For KCl (CsCl type), the thickness of a film with (110) faces giving an electron affinity of 0.76 eV, within 0.01 eV, is located through r2SCAN calculations in GPAW. The answer must come from runs at 7.9, 10.6, 13.2 and 15.9 Å, since these are the only settings that can be computed.

The search begins at 7.9 Å, with a result of 0.81 eV. The first run already used a setting at the end of the range, and its value came out too high. That leaves only the settings on one side of it, so the next run uses 10.6 Å. It gives 0.76 eV. That meets the target within the tolerance. The search stops here after two runs.